Search among point defects in crystals that contain lithium for a crystal with a given substitution energy

Among 14 point defects in crystals that contain lithium, we look for one with a substitution energy of -1.33 eV within 0.20 eV, calculating candidates one at a time with PBEsol in VASP 6.6.1.

The change in volume per atom of each candidate, known from earlier calculations, is listed below.

| candidate | crystal structure | defect | change in volume (%) |
|---|---|---|---|
| Li3Mg3Ag2 | Amm2 | Sn-doped, cell of 32 atoms | 0.8 |
| Li2GaIr | F-43m | Hg-doped, cell of 32 atoms | 2.2 |
| Li4NiHg2Sn | R3m | Co-doped, cell of 32 atoms | -0.1 |
| LiC | Immm | B-doped, cell of 32 atoms | 1.2 |
| LiYCu4 | F-43m | Cd-doped, cell of 24 atoms | 3.1 |
| Li3BN2 | I4_1/amd | O-doped, cell of 24 atoms | -1.7 |
| LiPb2BiO6 | R3 | Zr-doped, cell of 30 atoms | -1.2 |
| Li5TiP3 | C2/c | V-doped, cell of 36 atoms | -1.2 |
| LiTaGeO5 | C2/c | In-doped, cell of 32 atoms | 2.6 |
| Li | R-3m | Au-doped, cell of 48 atoms | -2.9 |
| LiVO2 | P4/mmm | Mg-doped, cell of 32 atoms | 2.3 |
| LiGaTe2 | R3m | Sn-doped, cell of 28 atoms | 2.1 |
| BaLiF3 | cubic perovskite | Zn-doped, cell of 40 atoms | 2.8 |
| Li2ZrWO6 | R3 | Nb-doped, cell of 40 atoms | 0.6 |

Among point defects in crystals that contain lithium, a larger change in volume per atom has mostly gone with a higher substitution energy in earlier results. The choice is guided by this. We start with O-doped Li3BN2, whose substitution energy comes out as -1.00 eV. Since the result is too high, we turn to a smaller change in volume per atom and take Au-doped Li (-2.9 %). It gives -1.35 eV. This is the crystal sought, and the search ends.